At which share of In replaced by Ga does the mean nearest-neighbour distance of InCuSeS (P3m1) come to 2.3326 Å? The tolerance is 0.0050 Å. Runs are done with PET-MAD-S 1.6 in UPET. Calculations can be done for 0, 33.3, 66.7 and 100 % and for no other settings.

First setting 0 %. The value comes out as 2.4031 Å. An extreme setting was used for the first run. The value it gave was too high. The search can only move one way from there. 33.3 % came next. It gave 2.3695 Å. The last two points on a straight line give about 70 % for the target. The run goes to 66.7 %, the nearest option, and gives 2.3349 Å. The value is within the tolerance. The target was 2.3326 Å. Runs made: three runs.

Here are the runs, in the order in which they were done.

```
share replaced (%),mean nearest-neighbour distance (Å)
0,2.4031
33.3,2.3695
66.7,2.3349
```